The mean nearest-neighbour distance of Al5As4P (R3m) as the biaxial strain in the (0001) plane is varied

Using GFN1-xTB in tblite, we searched for the biaxial strain in the (0001) plane at which Al5As4P (R3m) has a mean nearest-neighbour distance of 2.3970 Å, within 0.0008 Å. Only -1, -0.5, 0, +0.5 and +1 % are available as settings for the runs.

We started at +1 %. This gives 2.4066 Å.

The current result is too high. Because stretching a crystal usually moves its atoms apart, the search moved to 0 %, which gave 2.4017 Å.

From a straight line through the last two results, the target lies at about −0.96 %. At −1 %, the closest setting, the value is 2.3915 Å.

A straight line through the last two runs points to about −0.46 %. The run at −0.5 %, the nearest setting, gives 2.3967 Å.

The search stops here, since the result matches 2.3970 Å within the tolerance.